We searched for the pressure that brings the band gap of RbGeI3 (cubic perovskite) to 1.024 eV within 0.020 eV, using HSE06@PBE in GPAW. The geometries come from an earlier PBE relaxation. We can run at 0, 0.5, 1, 1.5 and 2 GPa and at no other setting.

The run at 0 GPa comes first and gives 1.130 eV. Since the first run was already at an end of the range and came out too high, all remaining settings lie on one side. 1 GPa is next and gives 0.941 eV. A straight line through the last two runs reaches the target near 0.56 GPa. The nearest available setting, 0.5 GPa, gives 1.033 eV. That matches 1.024 eV within tolerance, so the search stops here, after three runs.